### Searching over the biaxial strain in the (001) plane for a chosen minimum direct gap of HfTiSi2O8 (I-4m2)

To find the biaxial strain in the (001) plane at which the minimum direct gap of HfTiSi2O8 (I-4m2) comes to 2.73 eV (within 0.02 eV), I ran rSCAN calculations in GPAW. All calculations start from structures already relaxed with PBE. Runs were only possible at -2.4, -1.2, 0, +1.2 and +2.4 %, so the answer is limited to those points.

Starting at 0 %, the result is 2.94 eV. That is too high, and one run doesn't show which way to go, so the second run is at +1.2 %. It gives 2.84 eV.

A straight line through the last two runs reaches the target at about +2.5 %. The nearest available setting is +2.4 %, which gives 2.74 eV. With that, the target is met within tolerance and no further runs are needed.